Locating the strain along [100] under uniaxial stress at which Ti2Cr2CuAgS8 (Imm2) reaches a target volume per atom

Using r2SCAN in VASP, we look for the strain along [100] under uniaxial stress at which the volume per atom of Ti2Cr2CuAgS8 (Imm2) equals 18.42 Å³ to within 0.01 Å³. We can run the calculation at 0, +1, +2 and +3 %, and at no other setting.

The search begins at +3 %, with a result of 18.55 Å³.

The result so far is too high, and stretching a crystal usually gives it more volume. On that basis the search continues with +2 %, which returns 18.49 Å³.

A straight line through the last two runs reaches the target at about +0.8 %. The nearest available setting is +1 %, which gives 18.42 Å³.

Since this is within the tolerance, we stop here.